Using PET-OMat-S in UPET 0.3.1, candidates among 15 crystals of space group P3m1 are calculated one by one until one has a transverse speed of sound within 0.1 km/s of 3.6 km/s. Known in advance is the mean atomic mass of every candidate:

```
candidate    mean atomic mass (u)
Mg4TeSeS2                   45.99
CaMg2AsP                    38.92
NbVN2                       42.97
HfSi3Ge2C2                  54.00
MgCdHgS3                    72.25
Mg5HgTe4Se2                 82.54
ZnCd7Se8                    92.75
Cr3Al2WC2                   52.23
Hf2TiCN2                    74.15
ZrHfTiN3                    59.93
Cd2TeS                      96.12
Ni2CuIr3                   126.27
RuW3N4                      88.58
FeCoRuGe                    72.12
Zn2HgTe3                   119.02
```

Since earlier results for crystals of space group P3m1 mostly pair a higher mean atomic mass with a lower transverse speed of sound, this trend directs the search.

Starting with Mg5HgTe4Se2, the result is 1.7 km/s. Below the target: a lower mean atomic mass is needed, and NbVN2, at 42.97 u, gives 2.3 km/s. That is too low, so a crystal with a lower mean atomic mass comes next: CaMg2AsP, with a mean atomic mass of 38.92 u. It gives 3.6 km/s. The search therefore ends here, after three runs, with the crystal that reaches 3.6 km/s.